For Cu2ZnSnSe4 (I-4), the aim is an in-plane stress of 1.403 GPa within 0.100 GPa. The biaxial strain in the (001) plane is varied, and each setting is calculated with PBEsol in VASP 6.6.1. Only the settings -2, -1, +1 and +2 % were available for the runs.

At -1 %, the starting point, the result is -0.730 GPa. Because more stretching needs more tensile stress, a result that is too low tells us which side of the range to try next. We therefore choose +2 % and obtain 1.363 GPa. This is within the tolerance of the target, so the search ends here.